This study searches 12 crystals of space group Amm2 for a Debye temperature of 263.82 K within 20.00 K. Each candidate is evaluated in turn with PET-MAD-S 1.6 as implemented in UPET. The candidates and their known values of the mean atomic mass are given in the following table.

| candidate | mean atomic mass (u) |
|---|---|
| TiNbSi4 | 42.2 |
| Ga4As3P | 66.8 |
| Al3In3Sb2AsP3 | 69.7 |
| Nb3V2CN4 | 44.9 |
| Zn4TeSe3 | 78.3 |
| InAg7Au2Sn2 | 125.1 |
| Al4As3P | 45.5 |
| Sc2Al3InN6 | 30.8 |
| AlGaIn2SbAs3 | 84.1 |
| TaWMoN3 | 83.8 |
| Zn4In2CuAgSe8 | 80.9 |
| In4As3P | 89.4 |

In the case of crystals of space group Amm2, earlier work shows that a higher mean atomic mass is largely associated with a lower Debye temperature, and the search is steered accordingly.

For the first candidate, Nb3V2CN4, the calculated Debye temperature is 801.78 K. Since the result lies above the target, the next candidate should have a higher mean atomic mass. The choice is InAg7Au2Sn2 (125.1 u), giving 149.31 K. As this falls short of the target, a crystal with a lower mean atomic mass is chosen next: AlGaIn2SbAs3, with 84.1 u, which gives 264.10 K. The target is reproduced within the tolerance, and this crystal is accordingly selected.